The aim is to find, among 8 sheets that contain oxygen, one with an ionisation energy of 7.0 eV to within 0.1 eV. I compute the ionisation energy for one candidate at a time using LDA in GPAW. The mean nearest-neighbour distance of each candidate is known from earlier calculations and is listed in the table below.

```
candidate	form	mean nearest-neighbour distance (Å)
WO2	single layer	2.01
TiO2	single layer	1.95
CdPb3O4	single layer	2.25
PbO	single layer	2.29
ZrO2	single layer	2.08
PtO2	parallel, O over O	2.00
HfO2	single layer	2.08
CdMoTeO6	single layer	1.84
```

Since earlier results for sheets that contain oxygen mostly pair a larger mean nearest-neighbour distance with a lower ionisation energy, I use the mean nearest-neighbour distance to pick which candidate to try. CdPb3O4 is calculated first and gives 4.4 eV. Too low. A crystal with a smaller mean nearest-neighbour distance comes next, namely WO2 at 2.01 Å, which gives 6.5 eV. The last two results, joined by a straight line, place the target at a mean nearest-neighbour distance of roughly 1.95 Å. I take TiO2, whose mean nearest-neighbour distance of 1.95 Å is closest, and obtain 8.6 eV. A straight line through the last two results puts the target at a mean nearest-neighbour distance of about 2.00 Å. Of the remaining candidates, PtO2 (2.00 Å) comes closest and gives 6.9 eV. This crystal matches the target of 7.0 eV within the tolerance, so it is the one I was looking for. The search took four runs.